# Selecting a crystal from crystals that contain sodium by its minimum direct gap

To find the crystal among 13 crystals that contain sodium whose minimum direct gap is 5.804 eV, within 0.100 eV, the candidates were calculated one by one with GPAW 26.7.0 at the r2SCAN level. For each candidate, the mean atomic mass is already known, as shown in the table below.

\begin{tabular}{lr}
\hline
candidate & mean atomic mass (u) \\
\hline
K3NaTe2O6 (P-3) & 40.96 \\
NaZnF3 (Pnma) & 29.07 \\
Na2AgI3 (P-3m1) & 89.09 \\
Na2PHO4 (P2\_1) & 17.74 \\
Rb2NaRhF6 (Fm-3m) & 41.08 \\
Na3YBr6 (Fm-3m) & 63.73 \\
Cs3NaH4 (Pmmm) & 53.22 \\
CsNaS (P4/nmm) & 62.65 \\
NaBr (Cmcm) & 51.45 \\
NaHSeO4 (P2\_1/c) & 23.85 \\
Na3NbS4 (P-43m) & 36.26 \\
Na2SrPbS4 (I-42m) & 58.63 \\
KNa2CuO2 (I4mm) & 30.10 \\
\hline
\end{tabular}

Since earlier results for crystals that contain sodium show that a higher mean atomic mass generally comes with a smaller minimum direct gap, this was used as a guide in the search.

The search begins with Cs3NaH4, for which the calculation gives 2.041 eV. Since the result is too low, I chose a crystal with a lower mean atomic mass next, namely Na2PHO4 (17.74 u), and it gives 5.800 eV. Since this result lies within the tolerance, this crystal is the one being looked for, and the search was complete after two runs.